For CaF2 (fluorite), the mean nearest-neighbour distance depends on strain along [111] under uniaxial stress. The aim is a value of 2.3418 Å, within 0.0030 Å. The calculations are done with PBEsol in VASP 6.6.1. The settings at which a calculation may be performed are restricted to -2.25, -1.5, -0.75 and 0 %.

The first run is at 0 %. It gives 2.3498 Å. So far the result was too high. It is known that stretching a crystal usually moves its atoms apart. That pointed to −0.75 % as the next setting. The run gave 2.3369 Å. The available settings cannot reach 2.3418 Å. The target lies between the results of the neighbours −0.75 % and 0 %. Each result is outside the tolerance. The nearer one belongs to −0.75 %: 2.3369 Å. On a straight line, the target would be reached at about −0.47 %.